## Matching a wanted ionisation energy among films with (110) faces that contain arsenic

Our goal is a crystal with an ionisation energy of 4.70 eV, within 0.04 eV, among 12 films with (110) faces that contain arsenic. With PBEsol in VASP, we calculate one candidate at a time until we find one. Earlier calculations already give the mean nearest-neighbour distance for each candidate, as listed in the following table.

```
candidate	crystal structure	film	mean nearest-neighbour distance (Å)
In2AsP(110)	I-42d	4.2 Å	2.5183
Al5As2P3(110)	–	10 Å, As at the surface	2.3612
Al7As5P2(110)	–	14 Å, P at the surface	2.4099
AlAs(110)	zinc blende	6.0 Å	2.4472
Ga5As3P2(110)	–	10 Å, P at the surface	2.3991
Na2Mg2SbAs(110)	Pmma	6.7 Å	2.7757
Mg2As2O7(110)	C2/m	10.2 Å	1.7613
Ga2BiAs(110)	–	9 Å, As at the surface	2.5560
Al7Sb2As5(110)	–	14 Å, Sb at the surface	2.4658
GaAlAs2(110)	Pmn2_1	3.6 Å	2.4324
MgSnAs2(110)	I-42d	4.3 Å	2.5347
MgSiAs2(110)	I-42d	6.3 Å	2.3877
```

We can guide the search with a trend seen in earlier results for films with (110) faces that contain arsenic: where the mean nearest-neighbour distance is larger, the ionisation energy is mostly lower.

Our first choice is Mg2As2O7(110). Its ionisation energy is 7.67 eV. Too high. A crystal with a larger mean nearest-neighbour distance should bring us closer, so we try MgSnAs2(110) with 2.5347 Å, which gives 5.45 eV. Because the value is above the target, we look for a larger mean nearest-neighbour distance and take Na2Mg2SbAs(110) (2.7757 Å). Its result is 4.28 eV. That falls short of the target, so we move to Ga2BiAs(110), which has a smaller mean nearest-neighbour distance of 2.5560 Å. The calculation gives 4.54 eV. No untried candidate has a mean nearest-neighbour distance between 2.5347 Å and 2.5560 Å, which is the range that the results so far and the guiding rule point to for the crystal we are after. The search for a crystal meeting the target of 4.70 eV therefore finishes after four runs without a match, and the best result remains that of Ga2BiAs(110), at 4.54 eV.